To find the biaxial strain in the (001) plane that gives Ge3SnO8 (Pmmm) a volume per atom of 10.92 Å³ within 0.06 Å³, I ran PBE calculations in Quantum ESPRESSO. Settings other than -3, -1.5, 0, +1.5 and +3 % cannot be run.

The first run, at 0 %, gives 10.49 Å³. The value so far is too low. Since stretching a crystal usually gives it more volume, the next run was +3 %, which gave 11.05 Å³. The results at 0 % and +3 % bracket the target. At +1.5 %, between them, the value is 10.77 Å³. The search ends without a setting inside the tolerance. +1.5 % and +3 % are neighbours, and 10.92 Å³ falls between their results, yet both miss it. +3 % comes closest with 11.05 Å³. Interpolating linearly between the two gives about +2.3 % for 10.92 Å³.